Among 14 crystals of space group P-3m1, I looked for one with a formation energy of −2.1827 eV/atom within 0.0900 eV/atom, calculating the formation energy with LDA in Quantum ESPRESSO for one candidate at a time. From earlier calculations, I compiled the volume per atom of all candidates, as listed below.

```
candidate   volume per atom (Å³)
MnCdTe2                    23.94
MgPb2S3                    22.25
Ba3ZnCd2                   32.77
ZrHf2C3                    12.17
Zr2TiN3                    10.76
NbMo2                      15.69
SrIn2H2                    17.91
SrGa2H2                    14.41
TaCrWC                     12.56
Na3TaSb2O9                 11.76
SrAl2H2                    15.38
ScAlCu2O4                  10.89
AlIn2P3                    18.43
CdPb2S3                    22.79
```

For crystals of space group P-3m1, previous results indicate that the formation energy is mostly higher when the volume per atom is larger. This guided my selection.

The search opened with ZrHf2C3, which yielded −0.9956 eV/atom. This is too high, so I turned to a crystal with a smaller volume per atom: Zr2TiN3, whose volume per atom is 10.76 Å³. It gave −2.1510 eV/atom. With this result inside the tolerance, I identified this crystal as the one sought.